For BaGeO3 (P2_12_12_1), the aim is to find the share of Ge replaced by Si at which the formation energy comes to -2.6250 eV/atom, within 0.0400 eV/atom, using PBEsol calculations in CP2K. Only the settings 0, 25, 50, 75 and 100 % were available for the runs.

With 75 % as the first setting, the result is -2.8305 eV/atom. The value is too low. Which way to move is not yet known from one run, so 100 % is tried next and gives -3.0149 eV/atom. A straight line through the last two runs reaches the target at about 47 %. The nearest available setting is 50 %, and it gives -2.6466 eV/atom. This is within the tolerance, so the search ends here.